Tuning the mean nearest-neighbour distance of SiC7 (P-43m) by biaxial strain in the (001) plane

At which biaxial strain in the (001) plane does the mean nearest-neighbour distance of SiC7 (P-43m) come to 1.622 Å? The tolerance is 0.001 Å. Runs are done with PET-MAD-S 1.6 in UPET 0.3.1. The choice is limited to -1, 0, +1 and +2 %. Runs at other settings are not possible.

The first run is at +2 %. It gives 1.645 Å. The value so far is too high. It is known that stretching a crystal usually moves its atoms apart. So the next setting is 0 %. It gives 1.632 Å. Drawing a straight line through the two latest runs points to about -1.5 %. So the next run is at -1 %, which gives 1.622 Å. This is close enough. The search is complete after three runs.